I looked for a crystal among 14 crystals of three elements with a volume per atom of 15.380 Å³, within 0.200 Å³, calculating the volume per atom for one candidate at a time with MACE-MPA-0 in MACE 0.3.16.

Each candidate's mean atomic mass is known in advance, as shown in the table below.

| candidate | mean atomic mass (u) |
|---|---|
| Co4CuPd (P4/mmm) | 67.62 |
| CaBiO3 (P2_1/c) | 59.41 |
| PdPtW (Imm2) | 161.78 |
| WMo4C5 (Amm2) | 62.77 |
| In2AgAu (P3m1) | 133.62 |
| IrRu3O8 (Immm) | 51.95 |
| VW2Si6 (Immm) | 65.24 |
| TaNbO5 (Pmn2_1) | 50.55 |
| Sr2Cu3O5 (Immm) | 44.59 |
| Ni2MoSi3 (R3m) | 49.60 |
| Ti3WC4 (Pm-3m) | 46.94 |
| CsOs2O6 (Fd-3m) | 67.71 |
| ScAlO3 (P4/mbm) | 23.99 |
| TaW4C5 (P-6m2) | 97.64 |

Among crystals of three elements, a higher mean atomic mass has mostly gone with a larger volume per atom in earlier results, and I chose candidates accordingly. The volume per atom of IrRu3O8, the first candidate, is 10.994 Å³. Because this is too low, I picked TaW4C5 next, with a higher mean atomic mass (97.64 u). The calculation yields 10.483 Å³. The result of TaW4C5 departs from the expected trend and moves away from the target, so more than the mean atomic mass is involved. The search went on. Since the result falls short of the target, the next candidate has a higher mean atomic mass. I took PdPtW (161.78 u) and obtained 15.321 Å³. This crystal is therefore the one I was looking for.